Question: at what pressure does the volume per atom of W2MoS9 (Cmmm) reach 26.5 Å³, within 0.1 Å³? I answered this with GFN1-xTB calculations in tblite 0.8.0. Only 0, 1, 2, 3 and 4 GPa can be run, and nothing in between.

The initial calculation at 1 GPa gives 27.2 Å³. The last value is too high, and pressure lowers the volume per atom. The next setting is therefore 2 GPa, with a result of 26.8 Å³.

From a linear estimate the target lies at about 2.8 GPa, so next is 3 GPa, the closest available. It gives 26.5 Å³. That is close enough to 26.5 Å³ to be within the tolerance, so no further runs are needed.

The full list of runs, in order of execution:

| pressure (GPa) | volume per atom (Å³) |
|---|---|
| 1 | 27.2 |
| 2 | 26.8 |
| 3 | 26.5 |